The question is which biaxial strain in its plane gives PbI2 (single layer) a maximum zone-centre phonon frequency without LO shift of 121 cm⁻¹, within 1 cm⁻¹. It was answered by calculations with TPSS in VASP. Calculations are available only at the following settings: -1, 0, +1 and +2 %.

The search begins at 0 %, which gives 118 cm⁻¹. That is too low, and one run alone does not show which way to move, so a second run was made at +1 %. It gives 115 cm⁻¹. From the last two runs, a linear estimate places the target at about -1.0 %. At -1 %, the closest available setting, the result is 121 cm⁻¹. The search is finished: the result lies within the tolerance, reached in three runs.